Goal: find the strain along [0001] under uniaxial stress at which AlCu2Ag2 (R3m) has a density of 8.002 g/cm³ within 0.009 g/cm³, using EAM calculations in LAMMPS 22 Jul 2025. Sampling is restricted to 0, +1.2, +2.4 and +3.6 %, with nothing in between.

First run: 0 %, giving 8.109 g/cm³. Next is +2.4 %, chosen because stretching a crystal usually lowers its density and the value so far is too high. It gives 8.027 g/cm³. From the last two results, a straight line suggests roughly +3.1 %. The nearest choice is +3.6 %, which gives 7.982 g/cm³. The search ends without a match. Results for +2.4 % and +3.6 %, which are neighbours among the available settings, lie on either side of 8.002 g/cm³, yet both fall outside the tolerance. The nearer one is +3.6 %, with 7.982 g/cm³. Linear interpolation puts the target at roughly +3.1 %.